Calculations with r2SCAN in GPAW were used to find the pressure at which the change in volume per atom of CoGe (P2_13) came to −3.800 %, to within 0.100 %. Runs were available for 2, 4, 6 and 8 GPa, and only for these.

Starting at 4 GPa, the calculation returned −2.062 %.

The value was above the target. With one run only the direction was unknown, so 6 GPa was tried next, giving −2.983 %.

The straight line through the last two points crossed the target at about 7.8 GPa. At 8 GPa, the nearest setting, the result was −3.848 %.

This was within the tolerance, and the search ended after three runs.

The runs described above are listed below in the order in which they were carried out.

| pressure (GPa) | change in volume (%) |
|---|---|
| 4 | −2.062 |
| 6 | −2.983 |
| 8 | −3.848 |